### Finding the biaxial strain in the (0001) plane that gives ZrSn4S10 (P-3m1) the wanted strain normal to the plane

The question here is at which biaxial strain in the (0001) plane the strain normal to the plane of ZrSn4S10 (P-3m1) reaches 1.218 %, within 0.100 %. I answer it with calculations using PBE+D3(BJ) in VASP. The calculations can be set up at -1.6, -0.8, +0.8 and +1.6 %, and at no other settings.

Starting at +0.8 %, the calculation gives −0.637 %. So far the result is too low. It is known that a crystal that is stretched in a plane usually gets thinner across it. That points to −0.8 % as the next setting, and it gives 0.592 %. A linear estimate from the last two points puts the target near −1.61 %. I run at −1.6 %, the closest setting, and get 1.180 %. That is close enough to the target of 1.218 %, and the search stops after three runs.